### Biaxial strain in the (001) plane as a handle on the minimum direct gap of Pb3SeS2 (I4/mmm)

At which biaxial strain in the (001) plane does the minimum direct gap of Pb3SeS2 (I4/mmm) reach 0.328 eV, to within 0.008 eV? We answer this with revPBE calculations in Quantum ESPRESSO 7.5. All calculations start from structures relaxed with PBEsol. Only the settings -1, -0.5, 0, +0.5 and +1 % are available for runs.

Starting at −1 %, we get 0.269 eV. Since the first run already used a setting at the edge of the range and gave too low a value, only one direction is left. The run with −0.5 % gives 0.310 eV. We are closer, but not there yet. Going further, to +0.5 %, gives 0.383 eV. The target lies between the results at −0.5 % and +0.5 %, so we try 0 %, which lies between them. It gives 0.348 eV. The search stops without a setting that hits 0.328 eV within the tolerance. The results for the neighbouring settings −0.5 % and 0 % bracket the target, and −0.5 % is the closer of the two, at 0.310 eV. A linear estimate places the target at roughly −0.26 %.